For ZrHf3Se2S6 (Pm), the biaxial strain in the (001) plane giving a minimum direct gap of 1.06 eV, with a tolerance of 0.01 eV, was searched for. The calculations were carried out at the r2SCAN+rVV10 level using VASP 6.6.1. Structural relaxation had been performed with PBE+D3(BJ) before the calculations reported here. Calculations can be performed only at the following settings: 0, +1.5, +3 and +4.5 %.

A first calculation was made at 0 %, yielding 0.95 eV. A value below the target was obtained in the first run, which used a setting at one end of the range. The search is therefore continued on the one remaining side, with +1.5 %. The result is 1.01 eV. The last two results, joined by a straight line, place the target at about +2.8 %. At +3 %, the nearest setting available, 1.06 eV was obtained. This lies within the tolerance, and the search is ended.

The runs are summarized below in chronological order.

\begin{tabular}{lr}
\hline
strain (\%) & minimum direct gap (eV) \\
\hline
0 & 0.95 \\
1.5 & 1.01 \\
3 & 1.06 \\
\hline
\end{tabular}